### Determination of the strain along [0001] under uniaxial stress at which Sc5GaN6 (P-6m2) attains a given minimum direct gap

For Sc5GaN6 (P-6m2), the minimum direct gap depends on the strain along [0001] under uniaxial stress. The aim is to find the setting that gives 1.287 eV within a tolerance of 0.030 eV, and PBEsol calculations in VASP are used for this. The settings at which a calculation may be performed are restricted to -1.5, 0, +1.5 and +3 %.

The search is begun at 0 %, where 1.512 eV is found. The value exceeds the target, but one run does not show which way to go. A further run at +3 % is made, and 1.234 eV is obtained. The target is seen to lie between the results at 0 % and +3 %, so +1.5 %, which lies between them, is tried next. It gives 1.376 eV. Between +1.5 % and +3 %, which are neighbours among the available settings, the result passes through 1.287 eV. Neither value is within the tolerance, however. The setting +3 % comes closest, giving 1.234 eV. If a straight line is drawn between the two results, the target is met at about +2.4 %.